**Matching the strain normal to the plane of Mg2Zn3CdO6 (Pmmm) to a goal through the biaxial strain in the (001) plane**

At what biaxial strain in the (001) plane does the strain normal to the plane of Mg2Zn3CdO6 (Pmmm) come to -0.570 %, within 0.100 %? Calculations with r2SCAN in VASP 6.6.1 answer this. The available settings are limited to -1.6, -0.8, +0.8 and +1.6 %.

The first calculation is done at +1.6 %. It comes out at -1.110 %. Our current value is too low, and a crystal that is stretched in a plane usually gets thinner across it. The search therefore moves to +0.8 %, which gives -0.570 %. This is close enough to the target, and no further runs are needed.